Search among crystals of three elements for a specified Young's modulus

This memo reports a search among 10 crystals of three elements for one with a Young's modulus of 46.14 GPa, to within 7.00 GPa. Candidates are calculated one after another with MACE-MPA-0 using MACE.

The table below lists the mean nearest-neighbour distance of each candidate, taken from earlier calculations.

```
candidate  structure  mean nearest-neighbour distance (Å)
La2Cd3Pt3       Amm2                                2.924
Zr3Nb2O10       C2/m                                2.188
Ge5Pb2C         P3m1                                2.434
GaIn2P3       C222_1                                2.469
InB3P4         P-43m                                2.096
TaGaO4      I4_1/amd                                1.862
Fe5CuSe6         R-3                                2.498
IrMo3O8         P2/m                                2.010
ZrGeO4         I-4m2                                1.952
Ti2AlCu         Pmmm                                2.726
```

Within crystals of three elements, the mean nearest-neighbour distance and the Young's modulus have tended to move in opposite directions: those with a larger mean nearest-neighbour distance mostly have a lower Young's modulus. This informs the choice.

First up is Ti2AlCu, at 127.56 GPa.

The value is above target. A larger mean nearest-neighbour distance should help, so La2Cd3Pt3 (mean nearest-neighbour distance 2.924 Å) was run next and gives 50.76 GPa.

Since this crystal fits, the search stops after two runs.